The volume per atom of Al2RhIr (P4/mmm) depends on the biaxial strain in the (001) plane. Target: 13.332 Å³, tolerance 0.020 Å³. Each run is an LDA calculation in SIESTA. We can run at -1, 0, +1 and +2 % and at no other setting.

Run 1 at 0 % gives 13.015 Å³. Current result: too low. From physics, stretching a crystal usually gives it more volume. So the search moves to +2 %. Result: 13.326 Å³. The target was 13.332 Å³. This result is within the tolerance, so the search stops.